Finding the biaxial strain in its plane that gives GeBiSbTe4 (single layer) the wanted band gap

The aim of this search is the biaxial strain in its plane that brings the band gap of GeBiSbTe4 (single layer) to 0.282 eV within 0.007 eV. All runs use revPBE in GPAW. Runs are possible only at -0.5, 0, +0.5 and +1 %, so the answer has to come from these settings.

My first calculation was at -0.5 %. The result is 0.329 eV. Since the first value, taken at one end of the available settings, was too high, the remaining candidates all lie on a single side. Next comes 0 %, and it gives 0.279 eV. Since this is within the tolerance, no further runs were needed. To reach exactly 0.282 eV, the interpolated setting would be about -0.030 %.